This section reports on a search for the pressure at which MgSnN2 (R3m) attains a change in volume per atom of −6.188 %, with a tolerance of 0.300 %. All runs use PBE in VASP 6.6.1. Only the settings 2.5, 5, 7.5 and 10 GPa are open to calculation in the present work.

The initial run was made at 10 GPa and produced −7.189 %. The starting setting was the most extreme one available. Its value fell short of the target. Settings on the far side do not exist, so the search moved the other way. With 7.5 GPa, the value is −5.646 %. The search ends without a setting that satisfies the tolerance. The target of −6.188 % falls between the results for the adjacent settings 7.5 GPa and 10 GPa, and both remain outside the tolerance. Of these, 7.5 GPa comes closest, giving −5.646 %. A straight line between the two results would reach the target at about 8.4 GPa.